The biaxial strain in the (001) plane at which the density of Ti3SnO8 (C2/m) reaches 4.74 g/cm³, within 0.01 g/cm³, is sought by calculations with PET-OMat-S in UPET 0.3.1. Calculations are available for -1.2, 0, +1.2 and +2.4 % only.

The search is started at 0 %, which gives 4.83 g/cm³.

The result is too high, and stretching a crystal usually lowers its density. The next setting is therefore +1.2 %, for which 4.79 g/cm³ is obtained.

A linear estimate from the last two runs places the target at about +2.7 %, so the nearest available setting, +2.4 %, is used. It gives 4.74 g/cm³.

The target is thus met within the tolerance after three runs.